This search goes through 9 films with (100) faces to find one with an ionisation energy of 4.674 eV, within 0.100 eV. The ionisation energy is calculated with vdW-DF-cx in SIESTA, one candidate at a time. One detail to keep in mind is that the crystal structures were relaxed with PBEsol before these calculations were made. The table below collects the band gap for all candidates, known from earlier calculations.

```
candidate	crystal structure	film	band gap (eV)
ZrO2(100)	Pca2_1	7.9 Å	3.563
Zn4CdSe5(100)	I-4m2	8.1 Å	1.962
AlIn4As3P2(100)	I-4m2	8.4 Å	1.178
Ga3AsP2(100)	Cmc2_1	11.6 Å	1.393
La2Si3N4O3(100)	P-42_1m	7.8 Å	1.736
NaNiO2(100)	C2/m	5.0 Å	0.231
TaPO5(100)	P4/nmm	12.9 Å	2.652
SnPb4Se5(100)	I4/mmm	4.3 Å	1.382
NaZnAs(100)	P4/nmm	8.2 Å	0.412
```

What do earlier results for films with (100) faces tell us? Mostly, a larger band gap goes together with a higher ionisation energy, and we will let this guide the choice.

Starting with NaZnAs(100), the calculation yields 3.435 eV.

This is too low, so a crystal with a larger band gap is taken next: SnPb4Se5(100), with 1.382 eV. It gives 4.658 eV.

This crystal matches the target, which ends the search after two runs.